**Which share of O replaced by S yields the wanted lattice parameter c in Al4CO4 (Cmc2_1)**

At what share of O replaced by S does the lattice parameter c of Al4CO4 (Cmc2_1) reach 9.119 Å, within 0.007 Å? Calculations with HSE06 in the unnamed code answer this. The choice of setting is limited to 0, 3.12, 6.25 and 12.5 %.

At 12.5 %, the result is 9.247 Å. The result is too high, and the first run sat at the edge of the range. So only one direction is left. Running 3.12 % gives 9.115 Å. The target is 9.119 Å, and this result lies within the tolerance. We stop here.